The question is at which biaxial strain in the (001) plane the strain normal to the plane of GaAl3N4 (P-43m) reaches 1.6 %, to within 0.2 %. We answer it by calculation with PBEsol in VASP. It is worth stating the constraint explicitly: the only settings available for runs are -1.6, -0.8, +0.8 and +1.6 %.

We begin at -0.8 % and obtain 0.9 %. The value so far is too low. Since a crystal that is stretched in a plane usually gets thinner across it, the next setting should lie on the side this indicates, and so we take -1.6 %, which gives 1.7 %. That lies within the tolerance of the target, so the search ends here.